At what thickness of a film with (110) faces does the surface energy of AlPd (P2_13) come to 1.821 J/m², within 0.005 J/m²? I answered this with r2SCAN calculations in the unnamed code. In practice, runs were possible at the following settings and no others: 3.4, 6.9, 10.3 and 13.7 Å.

The search began with a run at 13.7 Å, giving 1.854 J/m². The first run used the setting at one end of the available range, and the value it gave was too high. This meant that only the settings on one side of it were left to try, so the next run used 10.3 Å, which gave 1.847 J/m². The value moved towards the target without reaching it, so 6.9 Å was tried next and gives 1.824 J/m². As this falls within the tolerance, no further runs were needed.

The table below lists all of the runs described above, in the order in which they were carried out.

```
thickness (Å),surface energy (J/m²)
13.7,1.854
10.3,1.847
6.9,1.824
```